At which strain along [100] under uniaxial stress does the volume per atom of Ti2TaNbAl12 (Pmmm) come to 15.770 Å³, to within 0.020 Å³? Calculations with PBEsol in VASP 6.6.1 are used to find out. Settings other than -2, -1, 0, +1 and +2 % cannot be run.

At +1 %, the calculated value is 15.679 Å³.

Given that the present value is too low and that stretching a crystal usually gives it more volume, the appropriate next setting is +2 %. It gives 15.759 Å³.

This meets the target of 15.770 Å³ within the tolerance, and the search stops here.